# Setting the strain normal to the plane of Si2GeSnO8 (P1) through the biaxial strain in the (001) plane

Take Si2GeSnO8 (P1). We change its biaxial strain in the (001) plane until the strain normal to the plane is 0.408 %, within 0.070 %. The calculations are PET-OMAD-S, done in UPET 0.3.1. There are runs at -2.4, -1.2, +1.2 and +2.4 %. Those are the only settings we can use.

We start at +1.2 %. The result is −0.218 %. The value came out too low. What we know is that a crystal that is stretched in a plane usually gets thinner across it. So −2.4 % is the sensible next step. It gives 0.605 %. From a straight line through the last two runs, the target sits at roughly −1.5 %. Running at −1.2 %, the closest option, gives 0.269 %. Look at −2.4 % and −1.2 %, which sit next to each other. The target 0.408 % falls between their results. But neither one is close enough. Of the two, −1.2 % comes closest, at 0.269 %. Drawing a line between them, we would hit the target near −1.7 %.